## Searching crystals that contain palladium for a wanted density

I looked for a density of 14.682 g/cm³, within 0.200 g/cm³, among 15 crystals that contain palladium. Each candidate was calculated in turn, using PBEsol in VASP. The table lists the mean atomic mass of each candidate. These values were known beforehand.

```json
[
  {"candidate": "NiPd2RuGe2 (P-4m2)", "mean atomic mass (u)": 86},
  {"candidate": "PdRuSi2 (P4/mmm)", "mean atomic mass (u)": 66},
  {"candidate": "BaCa3Pd2O6 (C2)", "mean atomic mass (u)": 47},
  {"candidate": "MnFePd3Pt3 (P2/m)", "mean atomic mass (u)": 127},
  {"candidate": "K2PdBr4 (P4/mmm)", "mean atomic mass (u)": 72},
  {"candidate": "NiPdGe2 (Pmc2_1)", "mean atomic mass (u)": 78},
  {"candidate": "Pd2PtRuGe4 (Pm)", "mean atomic mass (u)": 100},
  {"candidate": "PdPtSbP (P3m1)", "mean atomic mass (u)": 114},
  {"candidate": "ZrVPd2Si4 (Pmmm)", "mean atomic mass (u)": 58},
  {"candidate": "MnFeNiPd (Pmm2)", "mean atomic mass (u)": 69},
  {"candidate": "NiPd (R-3m)", "mean atomic mass (u)": 83},
  {"candidate": "La2PdPtBi2 (R3m)", "mean atomic mass (u)": 166},
  {"candidate": "MnCoNi3Pd3 (P-4m2)", "mean atomic mass (u)": 76},
  {"candidate": "Sr2PdWO6 (Fm-3m)", "mean atomic mass (u)": 56},
  {"candidate": "Pd5Pt3Si7Ge (Pm)", "mean atomic mass (u)": 87}
]
```

The choice follows a trend seen for crystals that contain palladium: where the mean atomic mass is higher, the density is mostly higher too.

The first run was for NiPdGe2. It gave a density of 8.902 g/cm³. That falls short. A crystal with a higher mean atomic mass should help, so I ran MnFePd3Pt3, whose mean atomic mass is 127 u. It gave 14.777 g/cm³. That matches 14.682 g/cm³ within the tolerance. This is the one. It took two runs.